At which pressure does the lattice parameter a of Ta2HgMo (Heusler) come to 6.50 Å, within 0.01 Å? I used r2SCAN calculations in the unnamed plane-wave code to find out. The answer has to come from runs at 0, 4, 8 and 12 GPa, as I cannot run at any other setting.

My first run was at 0 GPa, and the result is 6.58 Å. So far the value is too high. Since pressure usually shortens the lattice parameters, I moved to 4 GPa, which gives 6.54 Å.

A straight line through the last two runs reaches the target at about 8.0 GPa. The nearest setting available is 8 GPa, which gives 6.50 Å. This is within the tolerance, so I ended the search here.